## Selecting from crystals that contain antimony a crystal of given bulk modulus

Which of 11 crystals that contain antimony attains a bulk modulus of 55 GPa, within a tolerance of 1 GPa? Candidates are calculated in turn, at the PBEsol+D3 level in SIESTA 5.4.2.

The mean nearest-neighbour distance of every candidate is already known from previous calculations. The values are as follows.

| candidate | structure | mean nearest-neighbour distance (Å) |
|---|---|---|
| AlGa2Sb3 | P3m1 | 2.649 |
| Al2SbAs | P3m1 | 2.521 |
| GaInSb2 | P3m1 | 2.697 |
| Ga2SbP | P-4m2 | 2.459 |
| BiSbSe3 | R3m | 2.873 |
| AlInSbP | P3m1 | 2.491 |
| K2BiSbO6 | R3 | 2.169 |
| Al3SbAsP | P3m1 | 2.450 |
| CsKAgSbCl6 | F-43m | 2.810 |
| GaAlSb2 | P3m1 | 2.655 |
| GaIn2Sb3 | I-4m2 | 2.744 |

The choice is guided by earlier results for crystals that contain antimony, in which the bulk modulus is mostly lower where the mean nearest-neighbour distance is larger. First in line is Ga2SbP, with a calculated bulk modulus of 68 GPa. The next candidate, GaIn2Sb3, has a larger mean nearest-neighbour distance, namely 2.744 Å, since the last result was too high. Its value is 48 GPa. The two most recent results, taken as lying on a straight line, indicate a mean nearest-neighbour distance of approximately 2.644 Å. AlGa2Sb3, with 2.649 Å, is closest to this and yields 55 GPa. The target of 55 GPa is matched to within the tolerance, and the search among the crystals stops here.